### Screening crystals that contain caesium by volume per atom

Among 12 crystals that contain caesium, the aim was a volume per atom of 38.8 Å³ to within 1.0 Å³. Each candidate was calculated in turn with PBEsol in VASP.

Each candidate's mean atomic mass, known beforehand, is listed here.

```
candidate,mean atomic mass (u)
CsAu (CsCl type),164.9
CsO2 (I4/mmm),55.0
CsI (CsCl type),129.9
CsPbCl3 (cubic perovskite),89.3
CsSnBr3 (cubic perovskite),98.3
Cs2NaScCl6 (Fm-3m),54.6
Cs3SbF6 (Fm-3m),63.4
CsN (P4/mmm),73.5
CsCl (CsCl type),84.2
CsK3 (Fm-3m),62.6
CsPbBr3 (cubic perovskite),116.0
Cs2As (antifluorite),113.6
```

Among crystals that contain caesium, earlier results had shown that the volume per atom was mostly larger where the mean atomic mass was higher. We used this to pick candidates. First, Cs3SbF6 was calculated and gave 24.3 Å³. To bring the value up, we picked CsSnBr3, with a higher mean atomic mass of 98.3 u, and obtained 38.4 Å³. It met the target of 38.8 Å³, so no further crystals were examined.